The question is which share of Hg replaced by Zn brings the mean nearest-neighbour distance of Cd3Hg2Te4Se (I-4m2) to 2.682 Å, within 0.003 Å. Calculations with r2SCAN in VASP 6.6.1 answer it. The set of possible settings is limited to 0, 25, 50, 75 and 100 %.

The search starts at 25 %. The result is 2.745 Å. The result lies above the target. With one point, the trend is unknown. The next run, at 50 %, gives 2.703 Å. The last step went the right way, but not far enough. The next run goes further, to 75 %. It gives 2.692 Å. Fitting a straight line to the last two points puts the target at about 98 %. The run at 100 %, the nearest option, gives 2.684 Å. This matches the target within the tolerance. The search ends here.